Using SevenNet-0 in SevenNet, we look for the biaxial strain in the (100) plane at which Al2Cu (I4/mcm) has a volume per atom of 14.60 Å³, give or take 0.02 Å³. We can only run the calculation at -2.4, -1.2, 0, +1.2 and +2.4 %.

The first run, at 0 %, gives 14.78 Å³. The value so far is too high. Since stretching a crystal usually gives it more volume, the next setting to try is -1.2 %, which gave 14.68 Å³.

The linear estimate from the last two runs is about -2.2 %. The nearest setting we can use is -2.4 %, and it gives 14.59 Å³. That is inside the tolerance for a target of 14.60 Å³, so we stop after three runs.